The target is a strain normal to the plane of -0.962 % ± 0.200 % for BaSrTiNbO6 (P4mm). The required biaxial strain in the (001) plane is found from SevenNet-0 runs in SevenNet 0.13.0. The accessible settings are restricted to -2.4, -1.2, +1.2 and +2.4 %.

At -1.2 %, the result is 0.913 %. The current value is too high, and a crystal that is stretched in a plane usually gets thinner across it. The search therefore moves to +2.4 %, with -1.612 %. From a straight line through the last two points, the target lies near +1.5 %. The run at +1.2 %, closest to it, yields -0.845 %. This satisfies the tolerance, and the search is complete after three runs.